# Finding a target shear modulus in crystals that contain indium

We search 12 crystals that contain indium for one with a shear modulus of 28 GPa, within 3 GPa. Each candidate is calculated separately with PBE in VASP 6.6.1.

For each candidate, the mean nearest-neighbour distance is known from earlier calculations:

| candidate | structure | mean nearest-neighbour distance (Å) |
|---|---|---|
| InBP2 | P-4m2 | 2.1883 |
| Ba2TaInO6 | P4/mmm | 2.2042 |
| Cs4VInP4 | I222 | 2.7929 |
| KInBr2 | P-3m1 | 3.3588 |
| Li5InP | P4/mmm | 2.6206 |
| InAlN2 | P4/nmm | 2.0503 |
| In4AsP2N | R3m | 2.4498 |
| Ga2InBSb4 | P3m1 | 2.5744 |
| GaInBiAs | Pmm2 | 2.6602 |
| AlGaIn2Sb4 | P-4m2 | 2.7535 |
| ScInO3 | cubic perovskite | 2.2010 |
| Al2InAs3 | Imm2 | 2.5067 |

We use a trend from earlier results for crystals that contain indium: where the mean nearest-neighbour distance is larger, the shear modulus is mostly lower.

We start with Ba2TaInO6, which gives 79 GPa. Above target. Cs4VInP4 has a larger mean nearest-neighbour distance, 2.7929 Å, and gives 5 GPa. From the last two results, a straight line gives about 2.6099 Å for the mean nearest-neighbour distance. We take Li5InP (2.6206 Å) and get 17 GPa. Fitting a straight line to the last two results points to about 2.4627 Å in mean nearest-neighbour distance. Among those left, In4AsP2N is nearest with 2.4498 Å. Its result is 26 GPa. That matches 28 GPa. The search ends after four runs.